## Which of the films with (100) faces that contain oxygen has the electron affinity we need

The question was which of these 11 films with (100) faces that contain oxygen reaches an electron affinity of 6.332 eV, give or take 0.200 eV. I worked through them one by one with PBEsol in VASP 6.6.1. The structures themselves come from an earlier relaxation with PBE. I already had the band gap of every candidate from previous calculations, listed below.

```
candidate	crystal structure	film	band gap (eV)
YClO(100)	P4/nmm	9.8 Å	4.23
ScAlO3(100)	C2/m	12.5 Å	4.08
SiGeO4(100)	Cmmm	9.2 Å	2.18
KLaTi2O6(100)	I-42m	11.1 Å	2.32
ScPO4(100)	I-4	14.3 Å	2.84
HfO2(100)	P4_2/mnm	9.7 Å	4.04
Sr2MgB2O6(100)	C2/m	12.0 Å	3.36
SnO2(100)	rutile	4.8 Å	1.75
Mg2Ti3O8(100)	C2/m	9.7 Å	3.05
LaAl2BiO6(100)	I-42m	10.7 Å	2.52
HfTiO4(100)	Pmn2_1	3.9 Å	4.21
```

The choice was guided by earlier results on films with (100) faces that contain oxygen: those with a larger band gap mostly have a smaller electron affinity. The first candidate was ScAlO3(100). Its electron affinity is 2.407 eV. Too low. Next I took SnO2(100), whose band gap is smaller (1.75 eV), and got 6.318 eV. So this is the crystal I was looking for, and I stopped after two runs.